To find which of 10 films that contain zirconium has an electron affinity of 3.52 eV within 0.10 eV, calculations with HSE06@PBE in GPAW 26.7.0 were carried out candidate by candidate. The structures used had been relaxed beforehand with PBE.

Earlier calculations have provided the band gap for each candidate. These values are given below.

```
candidate,crystal structure,film,band gap (eV)
ZrHfO4(100),Pmmn,3.6 Å,5.531
Zr2SeO3(010),–,"10 Å, Se at the surface",3.024
Sr2ZrHfO6(001),P2_1/c,8.8 Å,5.103
Zr2SO3(010),–,"10 Å, S at the surface",3.604
ZrGeO4(100),I-4m2,5.8 Å,4.137
Zr2SnO6(010),–,"8 Å, Sn at the surface",3.258
ZrGeSO3(001),–,"11 Å, S at the surface",2.353
ZrSiC2(10-10),P6_3mc,8.8 Å,1.258
Zr2WO6(010),–,"8 Å, W at the surface",2.748
Zr3S2O4(100),–,"7 Å, S at the surface",2.605
```

Earlier results for films that contain zirconium show that those with a larger band gap mostly have a smaller electron affinity. This relation was used to guide the choice of candidates.

A value of 4.36 eV was obtained for the first candidate, ZrGeSO3(001). Too high a result led to the choice of a crystal with a larger band gap, namely Zr2SO3(010) (3.604 eV), which yielded 4.01 eV. A straight line through the last two results indicates a band gap near 5.355 eV. Among those left, ZrHfO4(100) (5.531 eV) is nearest and gave 1.88 eV. According to a linear estimate, a band gap of about 4.047 eV is required. The nearest candidate left is ZrGeO4(100), at 4.137 eV, which gave 3.54 eV. With this, the sought crystal was found after four runs in total.